**Target minimum direct gap: a search through crystals of space group I-4m2**

Of 12 crystals of space group I-4m2, one was sought with a minimum direct gap of 1.024 eV, within 0.200 eV. The minimum direct gap was calculated candidate by candidate, using PBE in the unnamed code. Earlier calculations had given the mean nearest-neighbour distance for every candidate. These values are listed below.

```
candidate   mean nearest-neighbour distance (Å)
KAlF4                                    1.8923
Sc2GeTe2S2                               2.7002
Ga3As2P                                  2.4429
Zn5TeSe4                                 2.5095
Si9Sn                                    2.4006
Mg2ZnSe2S                                2.4873
Si4SnC5                                  1.9339
RbMg2AsSe                                2.6995
NaGaF4                                   1.9376
Cd2PbSe2S                                2.6900
LaTa2AgO7                                2.0519
GaTlF4                                   1.9979
```

Earlier results for crystals of space group I-4m2 showed that those with a larger mean nearest-neighbour distance mostly had a smaller minimum direct gap. This guided the choice of candidates.

Started with Mg2ZnSe2S, which gave 2.047 eV.

Result too high. Moved to a larger mean nearest-neighbour distance with Cd2PbSe2S (2.6900 Å): 1.097 eV.

Its result lay within the tolerance, so this was the crystal looked for. The search ended after two runs.